The task is to find which of 14 films that contain cadmium has a work function of 2.920 eV, to within 0.070 eV. We work through the candidates one by one. The calculations use r2SCAN in VASP 6.6.1.

Below is the mean nearest-neighbour distance of each candidate. These numbers are from earlier calculations.

```
candidate        crystal structure    film  mean nearest-neighbour distance (Å)
ZnCdPt2(110)                P4/mmm   6.1 Å                               2.6536
CdO(110)                 rock salt   6.6 Å                               2.2599
SrCd(110)                CsCl type  14.0 Å                               3.4257
LiCdPtSn(110)                F-43m   4.6 Å                               2.7676
CdAg(110)                CsCl type   4.7 Å                               2.9010
Cd3Ni(111)              Cu3Au type   9.5 Å                               2.7573
MgZnCdO3(100)               P2_1/m   5.5 Å                               2.0118
CaCdPb(10-10)                P-62m   6.7 Å                               3.0668
CaCdAu2(110)               Heusler   4.9 Å                               2.9087
CdSnAs2(11-20)                R-3m   8.0 Å                               2.7018
ScCd3(0001)               P6_3/mmc   4.8 Å                               2.9689
CdSn2As2(11-20)               R-3m   8.1 Å                               2.6942
CdPt3(111)              Cu3Au type  11.5 Å                               2.7990
Cd3Os4Si3(100)                C2/m  21.0 Å                               2.5125
```

Among films that contain cadmium, a larger mean nearest-neighbour distance mostly goes with a smaller work function. This is known from earlier results. It guided my choice. First we calculate CaCdPb(10-10). It gives 3.301 eV. The value is too high, so the next crystal needs a larger mean nearest-neighbour distance. We try SrCd(110) (3.4257 Å) and get 2.882 eV. This result is within the tolerance, so the search is over. This is the crystal we wanted.